**Pressure as a handle on the product of resistivity and mean free path of ZrH2 (I4/mmm)**

For ZrH2 (I4/mmm), the task is to tune the pressure until the product of resistivity and mean free path is 18.77 ×10⁻¹⁶ Ω m² to within 0.05 ×10⁻¹⁶ Ω m². The calculations were done with PBEsol in VASP. For reference, the setup only allows runs at 0, 4, 8 and 12 GPa.

Starting at 0 GPa, the result is 19.67 ×10⁻¹⁶ Ω m².

That first value was too high, and because it came from the setting at the edge of the range, there's just one direction left to try. 4 GPa came next and gave 19.48 ×10⁻¹⁶ Ω m².

That was a step in the right direction but too small. At 12 GPa, further on, the result is 18.77 ×10⁻¹⁶ Ω m².

This one is inside the tolerance, which ends the search.